Finding a target density among crystals that contain zirconium

Which of 11 crystals that contain zirconium has a density of 3.300 g/cm³, within 0.100 g/cm³? The density is calculated for one candidate at a time, with RPBE in SIESTA.

The candidates and their known mean atomic mass are as follows.

\begin{tabular}{lrr}
\hline
candidate & structure & mean atomic mass (u) \\
\hline
Mg2ZrTiO6 & Amm2 & 28.4 \\
ZrHfO4 & P-4m2 & 55.6 \\
Ba2ZrTiO6 & Amm2 & 51.0 \\
ZrHfAsC & P3m1 & 89.2 \\
ZrH2 & I4/mmm & 31.1 \\
ZrHfSi4 & F222 & 63.7 \\
Zr2Ag & I4/mmm & 96.8 \\
ZrWSi & Ima2 & 101.0 \\
ZrHfSi2 & Pmmm & 81.5 \\
ZrHfO4 & Pc & 55.6 \\
BaSrZr2O6 & Amm2 & 50.3 \\
\hline
\end{tabular}

The choice is guided by earlier results for crystals that contain zirconium, which show that those with a higher mean atomic mass mostly have a higher density.

We begin with Ba2ZrTiO6, which gives 5.830 g/cm³.

Since the value lies above the target, ZrH2 follows, with its lower mean atomic mass of 31.1 u. It yields 5.509 g/cm³.

The result exceeds the target. The next candidate therefore has a lower mean atomic mass: Mg2ZrTiO6 (28.4 u), which gives 3.268 g/cm³.

The result falls within the tolerance, and the search among the crystals stops here after three runs.